We ask at which strain along [100] under uniaxial stress the volume per atom of Fe2CoNi (P4/mmm) reaches 10.81 Å³, within 0.01 Å³, and answer this with PBEsol calculations in the unnamed code. Runs are available at -2.25, -1.5, -0.75 and 0 % and at no other settings.

Our first calculation was done at -0.75 %. It yields 10.79 Å³.

The value so far is too low. Since stretching a crystal usually gives it more volume, the next run moved to 0 %, which gave 10.81 Å³.

The result falls within the tolerance, so this setting is the one we keep.